## On the biaxial strain in the (001) plane required for a given in-plane stress of Co9S8 (Fm-3m)

I searched for the biaxial strain in the (001) plane that gives Co9S8 (Fm-3m) an in-plane stress of 2.41 GPa, accepting a deviation of 0.60 GPa. All runs used PBEsol with VASP. It should be said that the calculations are restricted to -2, -1, +1 and +2 %.

At +2 %, the calculation gives 5.21 GPa. At this point the result is too high. It is known that more stretching needs more tensile stress, so the search moves to +1 %. This gives 2.76 GPa. That is close enough to the target of 2.41 GPa, and the search concludes after two runs.